**Searching crystals of space group Pmn2_1 for a target mean nearest-neighbour distance**

Which of 16 crystals of space group Pmn2_1 has a mean nearest-neighbour distance of 2.3247 Å, within 0.0300 Å? We calculate the mean nearest-neighbour distance for one candidate at a time, with PET-OMat-S in UPET 0.3.1. The mean atomic mass of every candidate is already known. The table lists it.

| candidate | mean atomic mass (u) |
|---|---|
| InNi2Sb | 88 |
| Mn2AlBi | 86 |
| TiTaO4 | 49 |
| ZrPdSi2 | 63 |
| NiPtSi2 | 77 |
| ScNbGe2 | 71 |
| Cu2ZnSnS4 | 55 |
| AlHO2 | 15 |
| InPd2Sb | 112 |
| TaVCN | 64 |
| InAlN2 | 42 |
| NiCuSi2 | 45 |
| AlAgSe2 | 73 |
| Al2SeS | 41 |
| Zn2SeS | 60 |
| ZnCu2SiS4 | 44 |

Earlier results give a useful hint, at least for crystals of space group Pmn2_1. The mean atomic masses and mean nearest-neighbour distances mostly move together. So a candidate with a higher mean atomic mass likely has a larger mean nearest-neighbour distance.

The search begins with ScNbGe2. The calculation gives 2.6609 Å.

To bring the value down, we need a lower mean atomic mass. TiTaO4 has 49 u and gives 1.9704 Å.

A linear estimate puts the ideal mean atomic mass at about 60 u. Among those left, Zn2SeS is nearest with 60 u. It gives 2.3902 Å.

Fitting a straight line to the last two results gives a mean atomic mass of about 58 u. So Cu2ZnSnS4 is next, at 55 u. Its result is 2.3336 Å.

The result is within the tolerance of the target value. This crystal is the answer.